I want to know at what biaxial strain in the (110) plane the density of KRuO4 (I4_1/a) comes to 3.28 g/cm³, within 0.01 g/cm³, and I determine this from PBEsol calculations run in Quantum ESPRESSO. For this check, calculations are possible at 0, +1.5, +3 and +4.5 % only, and I cannot add intermediate settings.

The first run, at 0 %, gives 3.40 g/cm³. Status: the value is too high. From physics, stretching a crystal usually lowers its density. I therefore ran +1.5 % next, which returned 3.34 g/cm³. The straight line through the last two results meets the target at about +3.0 %. At +3 %, the closest setting, the result is 3.28 g/cm³. This is close enough to the target of 3.28 g/cm³, and the search ends after three runs.

All runs from the steps above appear below in chronological order.

```
strain (%)  density (g/cm³)
0                      3.40
1.5                    3.34
3                      3.28
```